Find the pressure for which the density of ZnS (wurtzite) equals 4.43 g/cm³, within 0.03 g/cm³. The calculations use PBEsol and run in Quantum ESPRESSO. A calculation is possible at 0, 4, 8 and 16 GPa, but at no other setting.

We start at 0 GPa. The result is 4.22 g/cm³. The value so far is too low. We know that pressure raises the density. So the next setting is 4 GPa, on the side this points to. It gives 4.42 g/cm³. That is within the tolerance, and no further run is needed.